Target: band gap of CsPbBr3 (cubic perovskite) at 2.065 eV ± 0.009 eV. Variable: share of Br replaced by Cl. Method r2SCAN, program VASP 6.6.1. Runs are available only at 0, 16.7, 50, 83.3 and 100 %.

Run 1, at 0 %: 2.043 eV. Result of the first run is below the target. That run already sat at the limit of the range, so the search can only move one way. 50 % gives 2.111 eV. A line through the last two results gives about 16 %. Nearest setting is 16.7 %, result 2.066 eV. This is within the tolerance around the target of 2.065 eV, so the search ends here after three runs.